# Which of the films that contain indium meets a target electron affinity

Here we search 9 films that contain indium for an electron affinity of 4.075 eV, to within 0.030 eV. Each candidate is calculated in turn with PBEsol, using VASP. The table below shows each candidate's band gap, as found in earlier calculations.

| candidate | crystal structure | film | band gap (eV) |
|---|---|---|---|
| InBAs2(11-20) | P3m1 | 3.8 Å | 0.87 |
| Al2InAs2P(100) | I-4m2 | 10.1 Å | 0.59 |
| ScInO3(100) | C2/m | 17.2 Å | 2.08 |
| InCuSe2(110) | I-42d | 12.2 Å | 0.45 |
| InAuCl2(001) | – | 9 Å, Au at the surface | 2.62 |
| In2TlP3(11-20) | P3m1 | 4.2 Å | 1.54 |
| Al2Ga2InP5(11-20) | R3m | 7.8 Å | 1.25 |
| InP(10-10) | wurtzite | 7.2 Å | 1.19 |
| AlIn2SbAs2(010) | Imm2 | 8.7 Å | 0.67 |

Among films that contain indium, a larger band gap has mostly gone with a smaller electron affinity in earlier results. That is used here to pick candidates.

Candidate one is In2TlP3(11-20), and it gives 3.740 eV. The result is below the target. Moving to a smaller band gap, we try Al2InAs2P(100) (0.59 eV), which gives 4.554 eV. The last two results, taken on a straight line, suggest a band gap of roughly 1.15 eV. Nearest to that among the rest is InP(10-10) (1.19 eV), giving 4.011 eV. That is too low, so a crystal with a smaller band gap is next: InBAs2(11-20), whose band gap is 0.87 eV. It gives 4.339 eV. Result: no crystal found. The expected band gap is somewhere between 0.87 eV and 1.19 eV, going by the data so far and the rule used to pick candidates. No untried candidate lies in that interval. For reference, the closest value came from InP(10-10): 4.011 eV.